Candidates are calculated one after another until one has a volume per atom of 22.47 Å³, within 0.80 Å³. The pool holds 12 crystals with the rock-salt structure. The method is r2SCAN in VASP 6.6.1.

The mean atomic mass of each candidate is already known. The table lists it.

| candidate | mean atomic mass (u) |
|---|---|
| NaF | 20.99 |
| MnSi | 41.51 |
| LiF | 12.97 |
| InSb | 118.29 |
| GeF | 45.81 |
| MgO | 20.15 |
| NaI | 74.95 |
| TiB | 29.34 |
| CoW | 121.39 |
| InP | 72.90 |
| InPd | 110.62 |
| GaSb | 95.74 |

For crystals with the rock-salt structure, the mean atomic mass and the volume per atom tend to rise together. A higher mean atomic mass usually means a larger volume per atom. The search uses this pattern.

1. Candidate one is NaF. The calculated value is 11.95 Å³.
2. The target is higher. Hence NaI is tried, whose mean atomic mass is higher at 74.95 u. Its value is 33.46 Å³.
3. The linear estimate from the last two results is a mean atomic mass of roughly 47.38 u. GeF, with 45.81 u, is the closest of those left, and its result is 16.38 Å³.
4. The value is too low. The search moves to a higher mean atomic mass. For InP, with 72.90 u, the result is 20.70 Å³.

No match was found. For the wanted crystal, the mean atomic mass should lie between 72.90 u and 74.95 u. This follows from the results so far and from the rule that guided the search. No candidate left untried falls between these values. The result nearest to this range was that of InP, at 20.70 Å³.